**Si3Ge4Sn2C (R3m): adjusting pressure to reach a set density**

Task: find the pressure at which the density of Si3Ge4Sn2C (R3m) reaches 4.79 g/cm³, within 0.02 g/cm³. Calculations with PBEsol in Quantum ESPRESSO 7.5 answer this. At 0, 2, 4 and 6 GPa a run is possible, and at no other setting.

Run one: 2 GPa, giving 4.91 g/cm³.

So far the result is too high, and pressure raises the density. That points to 0 GPa, which gives 4.79 g/cm³. This lies within the tolerance. Done in two runs.